A target band gap among crystals of space group C2

We look among 11 crystals of space group C2 for one whose band gap is 2.01 eV, to within 0.10 eV. Each candidate is calculated separately with PBEsol+D3 in GPAW. Before these calculations, the structures had been relaxed with PBEsol.

The mean atomic mass of every candidate is already known:

```
candidate,mean atomic mass (u)
Ge4Sn5PbC2,92.9
MgIn2Se2S2,68.0
NaCuH2O2,20.1
LiAl4Cu3O8,27.1
CsCuH2O2,38.4
Ge2SnO6,40.0
Si3GeO8,23.7
Ge4SnPb5C2,122.4
KCuH2O2,22.8
SiSnSe4,77.1
RbCuH2O2,30.5
```

The choice is guided by earlier results for crystals of space group C2, in which a higher mean atomic mass mostly meant a smaller band gap.

Starting with LiAl4Cu3O8, we get a band gap of 1.24 eV.

The value falls short. A lower mean atomic mass should help, so NaCuH2O2, at 20.1 u. It gives 1.96 eV.

So this is the crystal we were looking for.